The question considered here is which of 11 crystals of space group R-3m has a minimum optical phonon frequency of 57.2 cm⁻¹, within 6.0 cm⁻¹. The minimum optical phonon frequency is calculated for one candidate at a time with r2SCAN in VASP.

Earlier calculations provide the mean nearest-neighbour distance for every candidate. These values are given in the following table.

| candidate | mean nearest-neighbour distance (Å) |
|---|---|
| YOF | 2.3140 |
| AgBiO2 | 2.1408 |
| SrCN2 | 1.5823 |
| CaCN2 | 1.5388 |
| YGaN2 | 2.2577 |
| CdHgO2 | 2.0754 |
| KLuS2 | 2.8242 |
| BaCN2 | 1.6287 |
| TaVO4 | 2.0659 |
| BP | 1.8667 |
| CsYSe2 | 3.0741 |

Within crystals of space group R-3m, earlier calculations show that a lower minimum optical phonon frequency mostly accompanies a larger mean nearest-neighbour distance. Candidates are chosen with this in mind.

The first calculation concerns CdHgO2, and the result is 85.0 cm⁻¹. The value lies above the target. The search therefore turns to YOF, whose mean nearest-neighbour distance of 2.3140 Å is larger, and obtains 137.7 cm⁻¹. This runs counter to the guiding tendency: YOF is further from the target than before. The mean nearest-neighbour distance accounts for the result only in part, and the search continues. A larger mean nearest-neighbour distance is called for, as the last value was too high. For KLuS2, with a mean nearest-neighbour distance of 2.8242 Å, the calculation gives 106.8 cm⁻¹. Since the value is too high, CsYSe2 is calculated next, its mean nearest-neighbour distance (3.0741 Å) being larger. The result is 57.4 cm⁻¹. The search thus ends with this crystal, whose value matches the target of 57.2 cm⁻¹ within the tolerance.